# Candidate search for a given defect formation energy among point defects in crystals that contain bismuth

The question is which of 11 point defects in crystals that contain bismuth reaches a defect formation energy of 1.78 eV within 0.09 eV. Calculations with PBE+D3(BJ) in VASP address one candidate at a time. Outward shift of the neighbours from earlier calculations, by candidate:

```json
[
  {"candidate": "Bi2SbTe3", "crystal structure": "P3m1", "defect": "Sb-on-Bi antisite (site 2 of 4), cell of 36 atoms", "mean outward shift of neighbours (Å)": -0.05},
  {"candidate": "Bi2Te2Se", "crystal structure": "R-3m", "defect": "Te vacancy, cell of 34 atoms", "mean outward shift of neighbours (Å)": -0.18},
  {"candidate": "Bi2Sb2Se3S3", "crystal structure": "R3m", "defect": "Se-on-Bi antisite (next to 3 S and 3 Se), cell of 30 atoms", "mean outward shift of neighbours (Å)": -0.09},
  {"candidate": "BiTeI", "crystal structure": "P3m1", "defect": "I-on-Te antisite, cell of 27 atoms", "mean outward shift of neighbours (Å)": 0.12},
  {"candidate": "InBi2SbTe6", "crystal structure": "R3m", "defect": "Te vacancy (site 1 of 6), cell of 29 atoms", "mean outward shift of neighbours (Å)": 0.29},
  {"candidate": "BiSb3Te3Se3", "crystal structure": "R3m", "defect": "Bi-on-Sb antisite (site 2 of 3), cell of 30 atoms", "mean outward shift of neighbours (Å)": 0.05},
  {"candidate": "MnBi2Te4", "crystal structure": "R-3m", "defect": "Te vacancy (next to 3 Bi), cell of 27 atoms", "mean outward shift of neighbours (Å)": -0.20},
  {"candidate": "BiSbSe2", "crystal structure": "P3m1", "defect": "Se-on-Bi antisite (site 2 of 3), cell of 36 atoms", "mean outward shift of neighbours (Å)": -0.07},
  {"candidate": "Bi2Sb2Te5Se", "crystal structure": "R3m", "defect": "Bi-on-Sb antisite (next to 6 Te), cell of 30 atoms", "mean outward shift of neighbours (Å)": 0.05},
  {"candidate": "BiSb3Te5Se", "crystal structure": "R3m", "defect": "Bi-on-Sb antisite (site 3 of 3), cell of 30 atoms", "mean outward shift of neighbours (Å)": 0.05},
  {"candidate": "BiSb5Te6Se3", "crystal structure": "Cm", "defect": "Te-on-Sb antisite (site 2 of 5), cell of 30 atoms", "mean outward shift of neighbours (Å)": 0.02}
]
```

Among point defects in crystals that contain bismuth, a larger outward shift of the neighbours mostly goes with a lower defect formation energy, according to earlier results. The search uses this. Candidate 1, the Te-on-Sb antisite in BiSb5Te6Se3: defect formation energy 0.90 eV. That is too low. Next comes a crystal with a smaller outward shift of the neighbours: the Se-on-Bi antisite in Bi2Sb2Se3S3, at -0.09 Å. It gives 1.91 eV. By a linear estimate from the last two results, the target lies at about -0.08 Å in outward shift of the neighbours. Next is the Se-on-Bi antisite in BiSbSe2 (-0.07 Å): 1.84 eV. This is the crystal that was sought. The search ends.